Aim of this series: the biaxial strain in the (0001) plane giving La (P6_3/mmc) a volume per atom of 34.725 Å³ within 0.100 Å³, found from runs with PBEsol in VASP 6.6.1. The runs were limited to -2, -1, 0, +1 and +2 %. No other settings were possible.

Run 1 was made at 0 % and gave 34.121 Å³. Since the value was too low and stretching a crystal usually gives it more volume, the setting was moved to +2 %. That run gave 35.285 Å³. The last two results, joined by a straight line, put the target near +1.0 %. The next run was at +1 %, the closest available, and gave 34.711 Å³. That met the target within the tolerance. The search was closed after three runs.